Tuning the band gap of MgSiAs2 (I-42d) by biaxial strain in the (001) plane

Which biaxial strain in the (001) plane gives MgSiAs2 (I-42d) a band gap of 1.303 eV, within 0.030 eV? Runs with r2SCAN in the unnamed code settle it. Calculations can be done at -3, -1.5, 0, +1.5 and +3 % and at no other setting.

Starting at 0 % gives 1.528 eV.

The result is too high, and a single run cannot tell which way to move. At -3 % it is 1.830 eV.

That step made things worse. At +3 %, on the opposite side, the result is 1.288 eV.

Close enough to the target. Search finished after three runs.

Between the runs, the target of 1.303 eV lies at about +2.81 %.